The aim here is to find the biaxial strain in the (010) plane at which Ni2Pt2Si3Ge (Pm) has a mean nearest-neighbour distance of 2.362 Å, give or take 0.001 Å. Each run uses PET-OMat-S in UPET. For this, the options are -2, -1, 0, +1 and +2 %, with nothing outside that list.

Run one is at 0 % and comes out at 2.355 Å. So far the result is too low, and stretching a crystal usually moves its atoms apart. That points to +2 %, and the run there gives 2.362 Å. This result is within tolerance, and the search is done.